## Adjustment of the density of SrVO3 (cubic perovskite) by biaxial strain in the (111) plane

The following runs, performed with PBEsol in VASP 6.6.1, seek the biaxial strain in the (111) plane that brings the density of SrVO3 (cubic perovskite) to 5.503 g/cm³, with a tolerance of 0.006 g/cm³. Calculations are available only at the following settings: -0.5, 0, +0.5 and +1 %.

The first run, at 0 %, gives 5.579 g/cm³. So far the result is too high. It is known that stretching a crystal usually lowers its density. The search therefore moves to +1 %, which yields 5.505 g/cm³. This value meets the target of 5.503 g/cm³ within the tolerance, which concludes the search.